### Selection of a crystal with a given bulk modulus from crystals of space group P4/nmm that contain phosphorus

It is to be determined which of 8 crystals of space group P4/nmm that contain phosphorus reaches a bulk modulus of 49 GPa, with a tolerance of 5 GPa. The calculations are run one candidate at a time in the unnamed code, with PBEsol.

For reference, formation energy is listed below for all candidates, taken from calculations made earlier.

```
candidate  formation energy (eV/atom)
NaMnP                          −0.461
LaMnPO                         −1.974
NaZnP                          −0.410
MgSnP                          −0.273
TaSiP                          −0.720
LaNiBP                         −0.747
ThNi2P2                        −1.121
LaCrPO                         −1.901
```

Earlier results for crystals of space group P4/nmm that contain phosphorus show that those with a higher formation energy mostly have a lower bulk modulus. This was used to guide the choice of candidates.

The search is started with ThNi2P2. Its bulk modulus is found to be 178 GPa.

The value lies above the target, and a candidate with a higher formation energy is taken: NaZnP (−0.410 eV/atom), which gives 48 GPa.

This crystal is therefore the one that was sought, and the search ends after two runs.